For TiN (rock salt), we search for the strain along [111] under uniaxial stress that gives a c-axis product of resistivity and mean free path of 5.77 ×10⁻¹⁶ Ω m², within 0.03 ×10⁻¹⁶ Ω m². Each run uses r2SCAN in the unnamed plane-wave code. We can run the calculations only at -2, -1, +1 and +2 %.

We begin with +2 %, which gives 6.34 ×10⁻¹⁶ Ω m². Our first run sits at an extreme setting, and its value comes out too high. Only settings on one side remain, so we try -1 % next, which gives 5.89 ×10⁻¹⁶ Ω m². From the last two runs, a linear estimate gives about -1.8 %. The nearest setting we can use is -2 %, and it gives 5.78 ×10⁻¹⁶ Ω m². With this result inside the tolerance, the search is complete.